The aim is to find, among 10 crystals of space group P2_13, a crystal with a density of states near the Fermi level of 0.339 states/eV per atom, allowing 0.020 states/eV per atom. Calculations with PBEsol in FLEUR are done for one candidate after another. Before these calculations, the crystal structures had been relaxed with r2SCAN.

The known mean atomic mass of each candidate is shown below.

```json
[
  {"candidate": "MgPt", "mean atomic mass (u)": 109.7},
  {"candidate": "TaGe", "mean atomic mass (u)": 126.8},
  {"candidate": "MoSn", "mean atomic mass (u)": 107.3},
  {"candidate": "NbGe", "mean atomic mass (u)": 82.8},
  {"candidate": "AlPt", "mean atomic mass (u)": 111.0},
  {"candidate": "MoSi", "mean atomic mass (u)": 62.0},
  {"candidate": "GaMo", "mean atomic mass (u)": 82.8},
  {"candidate": "NiSi", "mean atomic mass (u)": 43.4},
  {"candidate": "GaPt", "mean atomic mass (u)": 132.4},
  {"candidate": "VGe", "mean atomic mass (u)": 61.8}
]
```

For crystals of space group P2_13, earlier results indicate that the density of states near the Fermi level is mostly lower where the mean atomic mass is higher. This relation helps in choosing which candidate to try.

The first candidate is GaMo, and its density of states near the Fermi level comes out as 0.720 states/eV per atom. Being above the target, this result leads us to GaPt, which has a higher mean atomic mass of 132.4 u. The calculation returns 0.224 states/eV per atom. The last two results, joined by a straight line, point to a mean atomic mass of about 120.9 u. We take TaGe, whose mean atomic mass of 126.8 u is closest, and obtain 0.322 states/eV per atom. Since this result falls within the tolerance, this is the crystal that was sought, found after three runs.